At which biaxial strain in the (110) plane does BaCaTi2O6 (P4/mmm) have a volume per atom of 12.06 Å³, within 0.02 Å³? The calculations below, done with PBE in Quantum ESPRESSO, answer this. The available settings for runs are -2.4, -1.6, -0.8 and 0 %, and no others.

Starting at 0 % gives 12.32 Å³.

The value so far is too high. Since stretching a crystal usually gives it more volume, the next run was -1.6 %, which gave 12.05 Å³.

That is close enough to 12.06 Å³, so no further runs are needed.

An interpolation between the runs places exactly 12.06 Å³ at about -1.541 %.